# Finding the share of S replaced by Te that sets the Poisson's ratio of ZrSO (P2_13)

For ZrSO (P2_13), the Poisson's ratio should be 0.3471, within 0.0007. Which share of S replaced by Te gives this? PBE calculations in the unnamed plane-wave code are used to find out. Runs are possible only at 0, 25, 50, 75 and 100 %.

Start at 0 %. The result is 0.3237. The first run sat at an end of the range. Its value was too low. So only the settings on one side are left. We try 50 % next and get 0.3399.

A linear estimate from the last two runs gives about 72 %. The closest setting we can use is 75 %. The result is 0.3451. The direction was right, but the step was too short. So we go on to 100 %. The result is 0.3469. The result is close enough to 0.3471. The search ends after four runs.

All runs described above are listed here in order.

| share replaced (%) | Poisson's ratio |
|---|---|
| 0 | 0.3237 |
| 50 | 0.3399 |
| 75 | 0.3451 |
| 100 | 0.3469 |